This entry records a search among 10 crystals that contain indium for one with a volume per atom of 15.171 Å³, within 0.700 Å³. Candidates are calculated one after another with PBE+D3(BJ), using VASP 6.6.1. Known values of mean atomic mass for the candidates are as follows.

```
candidate,structure,mean atomic mass (u)
Al3Ga2InSe4S2,Cm,59.6
In4TeSeS2,R3m,91.2
In2CdGeO6,P-6m2,51.1
Ga3InN4,P3m1,47.5
GaIn3Te2Se2,P3m1,103.4
InTe,CsCl type,121.2
In2PTe,Imma,97.1
GaIn5Te3Se3,Cm,105.3
InCuNCl,R3m,57.0
VInTe2Se2,P-6m2,96.5
```

In earlier results for crystals that contain indium, those with a higher mean atomic mass have mostly had a larger volume per atom. This trend, which holds for crystals that contain indium, is used to guide the choice.

The first calculation, for VInTe2Se2, gives a volume per atom of 23.885 Å³.

The value is above the target. The next candidate has a lower mean atomic mass: Al3Ga2InSe4S2, at 59.6 u, which gives 24.279 Å³.

Contrary to the rule of thumb, Al3Ga2InSe4S2 takes the value further from the target. Evidently the mean atomic mass is not the only factor. As the result is too high, the search moves to a lower mean atomic mass, choosing Ga3InN4 (47.5 u). This gives 12.544 Å³.

Drawing a straight line through the two latest results gives a mean atomic mass of about 50.2 u. In2CdGeO6, with 51.1 u, is the nearest of those remaining and gives 13.385 Å³.

As the result is too low, the search moves to a higher mean atomic mass, choosing InCuNCl (57.0 u). This gives 15.430 Å³.

With this result the crystal sought has been found, and the search ends.